Finding the share of Sr replaced by Ba at which SrHfO3 (cubic perovskite) has the required density

PBE calculations in VASP are used to find at which share of Sr replaced by Ba the density of SrHfO3 (cubic perovskite) equals 7.38 g/cm³, within 0.03 g/cm³. The accessible settings are limited to 0, 25, 50 and 75 %, and no intermediate values can be run.

At 50 %, the first run gives 7.79 g/cm³. To find the direction, a second run is made at 25 %, because the first value is too high. The result is 7.58 g/cm³. Drawing a straight line through the last two results points to about 1 %. At 0 %, the nearest setting available, the result is 7.36 g/cm³. The search is complete, since this value is within the tolerance.